### Finding the biaxial strain in the (0001) plane that gives Li2ZrWO6 (R3) a chosen density

For Li2ZrWO6 (R3), the question is which biaxial strain in the (0001) plane brings the density to 6.09 g/cm³ within 0.03 g/cm³. Calculations with PBE in VASP were used to find out. Because the available runs cover just -4.5, -3, -1.5 and 0 %, the question can only be answered to the resolution of these settings.

I started at -3 %, which gives 6.03 g/cm³. It is known that stretching a crystal usually lowers its density. As the result up to this point was too low, this pointed towards -4.5 %, which gave 6.16 g/cm³. No setting gave a result within the tolerance. The target of 6.09 g/cm³ lies between the results for -4.5 % and -3 %, which are neighbouring settings, but neither is close enough. The nearer of the two is -3 %, with 6.03 g/cm³, and a straight line between the two results reaches the target at about -3.7 %.